**Finding the strain along [010] under uniaxial stress for a target maximum zone-centre phonon frequency without LO shift in V2MoO8 (Cmm2)**

At which strain along [010] under uniaxial stress does the maximum zone-centre phonon frequency without LO shift of V2MoO8 (Cmm2) come to 989.31 cm⁻¹, within 1.00 cm⁻¹? This is answered with calculations in the unnamed code, using PBEsol. The only settings that can be computed are -2.25, -1.5, -0.75 and 0 %.

At 0 %, the first run gives 969.82 cm⁻¹. The first run was made at a setting at one end of the range, and its value was too low, so only settings on one side remain. The next run therefore uses −0.75 %, which gives 976.33 cm⁻¹. The last two runs define a straight line. That line meets the target at about −2.25 %. The next run is at the nearest available setting, −2.25 %, and gives 991.60 cm⁻¹. Since the target lies between the results at −2.25 % and −0.75 %, the search moves to −1.5 %. This gives 985.38 cm⁻¹. No available setting meets the target. The results for −2.25 % and −1.5 % lie on either side of 989.31 cm⁻¹. Both miss the tolerance. The closest is −2.25 %, which gives 991.60 cm⁻¹. Straight-line interpolation puts the target at about −1.97 %.

The table below gives each run in turn. The sequence matches the order of the work.

| strain (%) | max. phonon at Γ, no LO shift (cm⁻¹) |
|---|---|
| 0 | 969.82 |
| −0.75 | 976.33 |
| −2.25 | 991.60 |
| −1.5 | 985.38 |